Biaxial strain in the (001) plane as a control on the mean nearest-neighbour distance of CuAuPd4Sn2 (Pmmm)

Which biaxial strain in the (001) plane gives CuAuPd4Sn2 (Pmmm) a mean nearest-neighbour distance of 2.72 Å, within 0.01 Å? We answer this with PBEsol calculations in the unnamed plane-wave code. We restrict the search to -4.5, -3, -1.5 and 0 %, since these are the only settings at which a run is possible.

The first run, at 0 %, gives 2.77 Å. The value so far is too high. Since stretching a crystal usually moves its atoms apart, we move to -1.5 %, which gives 2.76 Å. We are moving toward the target, but too slowly. A run further on, at -3 %, gives 2.71 Å. This result meets the target within the tolerance, and the search ends.